On the share of Pb replaced by Cd required for a given Debye temperature of PbSe (rock salt)

Calculations with PET-OMAD-S, performed in UPET, are used to determine the share of Pb replaced by Cd at which PbSe (rock salt) attains a Debye temperature of 223.4 K, to within 2.0 K. The set of settings at which calculations were possible is limited to 0, 25, 50 and 75 %.

Calculated at 50 %, the value is 203.7 K.
Being too low, the first value calls for a second run, since the appropriate direction cannot be inferred from one result. At 25 %, the value is 189.5 K.
A straight line through the last two results reaches the target at about 85 %. The nearest available setting is 75 %, which gives 222.4 K.
Since this agrees with the target of 223.4 K to within the tolerance, the search concludes after three runs.